**Determination of the biaxial strain in the (0001) plane at which Ba2LaSbO6 (R-3) attains a target maximum zone-centre phonon frequency without LO shift**

The aim is to find the biaxial strain in the (0001) plane at which the maximum zone-centre phonon frequency without LO shift of Ba2LaSbO6 (R-3) equals 714.0 cm⁻¹ to within 0.9 cm⁻¹. Calculations were performed with PBEsol in VASP. The computed settings are restricted to -1.5, -1, -0.5 and 0 %.

The search starts at 0 %, with a result of 707.7 cm⁻¹. An end setting was used first and its value is too low. Only one side is left to search, and −1 % comes next, with 720.4 cm⁻¹. Drawing a straight line through the last two points places the target at about −0.50 %. The run at −0.5 %, the nearest available setting, gives 714.2 cm⁻¹. The deviation from the target of 714.0 cm⁻¹ is within the tolerance, and the search ends after three runs.